Using the unnamed code with r2SCAN, candidates among 8 crystals of space group P6_3/m are calculated one by one until one has an elastic constant C12 of 43.9 GPa, within 5.0 GPa. From previous calculations, the mean nearest-neighbour distance of each candidate is listed below.

```json
[
  {"candidate": "Nb3Se4", "mean nearest-neighbour distance (Å)": 2.6067},
  {"candidate": "Sn3N4", "mean nearest-neighbour distance (Å)": 2.0305},
  {"candidate": "Nb3S4", "mean nearest-neighbour distance (Å)": 2.4789},
  {"candidate": "Ge3Sb4", "mean nearest-neighbour distance (Å)": 2.6978},
  {"candidate": "Ge3N4", "mean nearest-neighbour distance (Å)": 1.8338},
  {"candidate": "Si3N4", "mean nearest-neighbour distance (Å)": 1.7316},
  {"candidate": "Sr3GaN3", "mean nearest-neighbour distance (Å)": 2.1806},
  {"candidate": "Nb3Te4", "mean nearest-neighbour distance (Å)": 2.8066}
]
```

Choice of candidate uses a trend from earlier results: among crystals of space group P6_3/m, those with a larger mean nearest-neighbour distance mostly have a lower elastic constant C12.

1. Beginning with Nb3Se4 gives 37.6 GPa.
2. To bring the value up, Nb3S4 is chosen (mean nearest-neighbour distance 2.4789 Å, smaller). Result: 44.1 GPa.

This crystal fits the target, and the search ends after two runs.